**Finding the pressure at which Cu2SiP2 (Pmmm) has the desired volume per atom**

Runs with PBE in the unnamed code were used to locate the pressure at which the volume per atom of Cu2SiP2 (Pmmm) equals 12.9 Å³ to within 0.1 Å³. We can run the calculations at 0, 5, 10 and 20 GPa and at no other setting.

The first run is at 0 GPa and gives 15.5 Å³. So far the value is too high. The next setting follows from the fact that pressure lowers the volume per atom, which points to 5 GPa. Its result is 14.7 Å³. A linear estimate from the last two points puts the target near 16.2 GPa. The closest setting that can be run is 20 GPa, and it gives 12.9 Å³. This is close enough to 12.9 Å³, and the search ends after three runs.